Calculations in tblite 0.8.0 with GFN1-xTB give the elastic constant C12 of one candidate at a time. The search covers 9 elemental crystals. The target is 165 GPa, within 5 GPa.

Below is the volume per atom of each candidate, taken from earlier calculations.

```
candidate      volume per atom (Å³)
Ag (fcc)                       18.9
Ge (P4_32_12)                  22.4
Ti (fcc)                       18.4
C (I4/mmm)                      5.9
Pd (hcp)                       15.9
Rh (fcc)                       14.3
C (R-3m)                        8.6
W (bcc)                        17.1
Rh (hcp)                       14.4
```

Among elemental crystals, a larger volume per atom mostly goes with a lower elastic constant C12. Earlier results show this. We use it to pick the next candidate.

First up: C (R-3m), with an elastic constant C12 of 337 GPa.

That is too high. So a crystal with a larger volume per atom comes next: Ag, whose volume per atom is 18.9 Å³. It gives 103 GPa.

Next comes a linear estimate: a volume per atom of about 16.2 Å³. That points to Pd, whose volume per atom is 15.9 Å³. It gives 163 GPa.

This is close enough to 165 GPa. The answer is Pd, with 163 GPa, after three runs.